We want the biaxial strain in the (001) plane at which Mg2GeO4 (spinel) has a band gap of 3.101 eV. A deviation of up to 0.010 eV is acceptable. The calculations use AM05 in SIESTA 5.4.2. The geometries come from an earlier relaxation with PBEsol. Runs are available only at 0, +0.75, +1.5 and +2.25 %.

The starting point is 0 %. There the value is 3.172 eV.
The search starts at the edge of the range of settings. That first value is already too high. So every remaining candidate lies on one side. Next comes +0.75 %. The result is 3.100 eV.
This meets the target within the tolerance. The search took two runs.